# Determination of the biaxial strain in the (111) plane at which SnO2 (Pa-3) attains a target strain normal to the plane

The aim was to find the biaxial strain in the (111) plane for which the strain normal to the plane of SnO2 (Pa-3) equals 1.685 % to within 0.200 %. To this end, CHGNet 0.3.0 calculations were run with the chgnet package. Runs are available at -2, -1, +1 and +2 % only.

A first calculation was made at +2 %, yielding -1.403 %. So far the result is too low. It is known that a crystal that is stretched in a plane usually gets thinner across it. Accordingly, -1 % is chosen as the next setting, and 0.780 % is obtained. According to a straight line through the last two runs, the target lies at about -2.2 %. The closest setting available, -2 %, gave 1.746 %. The tolerance is met, and the search is concluded with three runs in total.